For B2PN (R3m), the in-plane stress depends on the biaxial strain in the (0001) plane. Using LDA in GPAW, we search for the biaxial strain in the (0001) plane that gives 10.067 GPa, within 1.000 GPa. Consider only -2, -1, +1 and +2 %, since runs at any other setting are not possible here.

The run at +1 % returns 5.327 GPa. The value so far is too low. Since more stretching needs more tensile stress, the next setting is +2 %. It gives 10.229 GPa.

The value is accepted. In total, two runs were made. Interpolated between the runs, the setting for exactly 10.067 GPa is about +1.97 %.